**Searching chlorine-doped crystals for a target change in volume per atom**

The task: find one of 10 chlorine-doped crystals whose change in volume per atom is 5.73 %, within 0.20 %. We calculate candidates one by one with PBE in VASP.

We already know the distance to the site's neighbours of every candidate from earlier calculations. Here they are.

| candidate | crystal structure | defect | mean distance to neighbours (Å) |
|---|---|---|---|
| ZrTiO4 | Pmc2_1 | Cl-doped, cell of 24 atoms | 2.58 |
| AgSbTeSe | P3m1 | Cl-doped, −2% biaxial strain in the (0001) plane, cell of 36 atoms | 3.13 |
| Mg4Se3S | Pm-3m | Cl-doped, cell of 32 atoms | 2.91 |
| Al2P3H3O9 | P6_3/m | Cl-doped, cell of 34 atoms | 2.33 |
| WO3 | P4/nmm | Cl-doped, cell of 32 atoms | 2.38 |
| GeO2 | P4_2/mnm | Cl-doped, cell of 24 atoms | 2.31 |
| Zn3CdTeSe3 | Pmm2 | Cl-doped, cell of 32 atoms | 2.76 |
| B13C2 | R-3m | Cl-doped, cell of 30 atoms | 1.75 |
| Zn2SeS | P-4m2 | Cl-doped, +3% biaxial strain in the (001) plane, cell of 32 atoms | 2.66 |
| MgCd2Te3 | P3m1 | Cl-doped, cell of 24 atoms | 2.88 |

Earlier results for chlorine-doped crystals show that those with a larger distance to the site's neighbours mostly have a smaller change in volume per atom. We use this to guide the choice.

Cl-doped Mg4Se3S goes first. It gives 1.81 %. The result lies below the target. The next candidate needs a smaller distance to the site's neighbours. We take Cl-doped WO3 (2.38 Å) and get 5.65 %. This crystal meets the target. No further calculation is needed.